We sought the biaxial strain in the (110) plane at which the band gap of Ga4SbAsP2 (I-4) reaches 0.809 eV, within 0.005 eV, using PBE calculations in GPAW 26.7.0. Prior to these calculations, the geometries were optimised with PBEsol. Runs are available at -0.8, 0, +0.8 and +1.6 % and at no other settings.

The initial setting of +1.6 % results in 0.587 eV.

Since the first run was made at an extreme setting and the value obtained was too low, the remaining settings all lie on one side. Of these, +0.8 % is the next, and it gives 0.719 eV.

From the last two runs, a linear estimate puts the target at approximately +0.25 %. At 0 %, the closest available setting, the value is 0.810 eV.

As this falls within the tolerance, the search stops, having taken three runs in total.